The question here is which of 9 crystals that contain copper has a Debye temperature of 307 K, within 4 K. The Debye temperature is calculated one candidate at a time with PBEsol in the unnamed code.

The following table shows the volume per atom of the candidates, which is known from earlier calculations.

| candidate | structure | volume per atom (Å³) |
|---|---|---|
| NiCuAg2Sn4 | C2/m | 19.8 |
| Nb4Cu3 | P6/mmm | 14.9 |
| Ta2CuRu | P4mm | 15.1 |
| TiCuAg2 | P3m1 | 15.4 |
| Al2CuAuS4 | I-4 | 19.2 |
| Al2GaCu3S6 | C2/m | 18.5 |
| AlTlCu2SeS3 | P1 | 20.6 |
| ThCu2Ge2 | P4/nmm | 17.1 |
| GaCuTe2 | R3m | 26.9 |

Earlier results for crystals that contain copper show that those with a larger volume per atom mostly have a lower value of the Debye temperature. This was used to guide the choice of candidates.

The first calculation is for NiCuAg2Sn4 and gives 251 K.

The result lies below the target, so Ta2CuRu is tried next, as its volume per atom is smaller (15.1 Å³). It gives 340 K.

A straight line through the two latest results points to a volume per atom near 16.8 Å³. The remaining candidate closest to this is ThCu2Ge2 (17.1 Å³). The calculation yields 304 K.

With this value inside the tolerance, this crystal is the one that was looked for.